The question here is at which thickness of a film with (10-10) faces the minimum direct gap of GaP (wurtzite) reaches 1.773 eV, within 0.002 eV. We'll answer it with r2SCAN calculations in the unnamed code. Keep in mind that the choices are 6.6, 10, 13.3 and 16.6 Å. We can't do a run at any other setting.

Our first run is at 13.3 Å, and it comes out at 1.780 eV.
We're over the target. To see which way things go, we try 16.6 Å, and that gives 1.774 eV.
This is close enough to 1.773 eV, within the tolerance, so the search is done after two runs.